# Which biaxial strain in the (001) plane gives KTaO3 (cubic perovskite) the wanted mean nearest-neighbour distance

The goal is the biaxial strain in the (001) plane at which KTaO3 (cubic perovskite) has a mean nearest-neighbour distance of 2.1655 Å, to within 0.0010 Å. Runs use PBEsol in VASP. Runs are restricted to -0.75, 0, +0.75 and +1.5 %, and no other settings can be requested.

At -0.75 %, the calculation gives 2.1482 Å.

The current result is too low, and stretching a crystal usually moves its atoms apart. The search therefore moves to 0 % and obtains 2.1604 Å.

The last step went the right way but not far enough, so the next run is at +0.75 %. It gives 2.1657 Å.

This matches the target of 2.1655 Å within tolerance. The search stops after three runs.

Exactly 2.1655 Å would need about +0.722 %, interpolated from the runs.